Goal: which of 12 crystals of three elements has an effective electron mass of 0.231 mₑ, within 0.008 mₑ? Effective electron mass calculated one candidate at a time, with PBEsol in FLEUR MaX-R8.1. Crystal structures: relaxed with PBE first. The values here were calculated on those. Below is the band gap for every candidate, taken from earlier calculations.

```
candidate         structure  band gap (eV)
HgHF           half-Heusler           0.62
KBiO2                  R-3m           0.86
ScInO3                 R-3c           1.82
LiBeBi               P4/nmm           0.34
KNaO           half-Heusler           1.63
KInTe2               I4/mcm           0.96
Sc2InN3                Immm           1.08
Cd2TeS                P-4m2           0.34
ZrGeO4                 Cmmm           1.22
Sc3InN4                R-3m           0.62
RbInTe2              I4/mcm           1.08
LaAlO3     cubic perovskite           3.38
```

For crystals of three elements, a larger band gap mostly goes with a larger effective electron mass. That is from earlier results. We use it to pick the next candidate. First calculation, KBiO2: 0.341 mₑ. Over target, so smaller band gap next. Candidate Cd2TeS, band gap 0.34 eV. Result: 0.051 mₑ. Under target, so larger band gap next. Candidate HgHF, band gap 0.62 eV. Result: 0.229 mₑ. This crystal is the one we wanted. Search done after three runs.